LaMg2Te3F (P-6m2): which biaxial strain in the (0001) plane gives a minimum direct gap of 1.358 eV, to within 0.005 eV? Calculations with PBEsol in VASP should answer this. Only 0, +0.8, +1.6 and +2.4 % can be run, and nothing else is available.

First run at +1.6 %: 1.325 eV. Since the value is too low and one run cannot show the trend, a run at +0.8 % follows. It gives 1.361 eV. That meets the target of 1.358 eV within tolerance. No further runs needed. The runs, interpolated, would give exactly 1.358 eV at about +0.867 %.